At which biaxial strain in the (001) plane does the density of GeO2 (Pccn) come to 3.449 g/cm³, within 0.009 g/cm³? We determine this with PBEsol in GPAW 26.7.0. The available settings are 0, +1.5, +3 and +4.5 %, and no others.

The first run, at 0 %, gives 3.536 g/cm³. The current result is too high. It is known that stretching a crystal usually lowers its density. The search accordingly steps to +3 %, where the value becomes 3.478 g/cm³. The last two runs, joined by a straight line, point to about +4.5 %. At +4.5 %, the nearest available setting, the result is 3.432 g/cm³. No available setting meets the target. The neighbours +3 % and +4.5 % bracket 3.449 g/cm³, yet both miss it by more than the tolerance. +4.5 % comes closest, at 3.432 g/cm³, and linear interpolation places the target near +3.9 %.

The runs described so far appear in the following table in the order of their completion.

| strain (%) | density (g/cm³) |
|---|---|
| 0 | 3.536 |
| 3 | 3.478 |
| 4.5 | 3.432 |